## Which volume per atom gives Cd (Pm-3m) the wanted pressure

Finding the volume per atom at which the pressure of Cd (Pm-3m) is -1.9 GPa, within 0.2 GPa, took several revPBE calculations in the unnamed code, which I describe below. I should add that I can only run the calculations at 25.952, 28.208, 30.465 and 31.593 Å³ and at nothing in between.

The first run, at 30.465 Å³, gave -1.4 GPa.

The value so far was too high, and since a smaller volume means a higher pressure, the next setting had to lie on the side that corrects this. I chose 31.593 Å³, which gave -1.8 GPa. Since this lies within the tolerance, the search was complete after two runs.